The aim was a mean nearest-neighbour distance of 2.704 Å for Mg4Te3Se (P3m1), within 0.001 Å, by varying the biaxial strain in the (0001) plane. Calculations used PET-MAD-S 1.6 in UPET. Only -1.5, -1, -0.5 and 0 % are available as settings for the runs.

The first run, at 0 %, gives 2.711 Å.

The current result is too high. Because stretching a crystal usually moves its atoms apart, the search moved to −0.5 %, which gave 2.706 Å.

The target was not yet reached, so we went on to −1 %. It gives 2.701 Å.

No available setting reaches 2.704 Å within the tolerance. The two neighbouring settings −1 % and −0.5 % give results on either side of it. Of these, −0.5 % is closer, with 2.706 Å. Linear interpolation places the target at about −0.70 %.